**Setting the density of KNbO3 (R3m) with the biaxial strain in the (0001) plane: a worked example**

In this example we search for a value of the biaxial strain in the (0001) plane. At that value, the density of KNbO3 (R3m) should be 4.47 g/cm³, give or take 0.01 g/cm³. We use PBE in GPAW 26.7.0 for every run. Only the following settings can be chosen for a run: -1, 0, +1 and +2 %.

Let us start with +1 %. The result is 4.40 g/cm³.

The current value is too low. Here the physics helps, since stretching a crystal usually lowers its density. The next setting is therefore 0 %. It gives 4.47 g/cm³. The result is close enough to the target of 4.47 g/cm³. We can stop the search now.